PBE0@PBE calculations in GPAW 26.7.0, one candidate at a time, are used to find which of 14 crystals that contain nitrogen has a band gap of 3.9 eV to within 0.2 eV. Structures were relaxed beforehand with PBE.

The table lists the mean atomic mass, known beforehand, for each candidate.

| candidate | mean atomic mass (u) |
|---|---|
| GaN (R-3m) | 42 |
| CaMg2N2 (P-3m1) | 23 |
| AlNO4 (I-4) | 17 |
| Al2GaInN4 (Cm) | 37 |
| Mg3Si2Ge2SnN8 (P1) | 32 |
| Y2InN3 (Immm) | 56 |
| LuSbN2F2 (P-4m2) | 60 |
| AlGa2N3 (P3m1) | 35 |
| Al2Ga2AsP2N (Cm) | 43 |
| GaInN2 (Cm) | 53 |
| LaIn2N3 (P-3m1) | 68 |
| SiGeN2O (Cm) | 29 |
| AlN (rock salt) | 20 |
| Hf2SiN4 (I-42d) | 63 |

In earlier results for crystals that contain nitrogen, mean atomic mass and band gap mostly move in opposite directions: a higher mean atomic mass goes with a smaller band gap. The next candidate is chosen on that basis.

1. Starting with LaIn2N3: 1.7 eV.
2. The result is too low. Moving to a lower mean atomic mass, GaInN2 at 53 u gives 1.9 eV.
3. Too low. AlGa2N3, whose mean atomic mass is 35 u, is lower in mean atomic mass and gives 4.1 eV.

This crystal matches the target within the tolerance, which ends the search after three runs.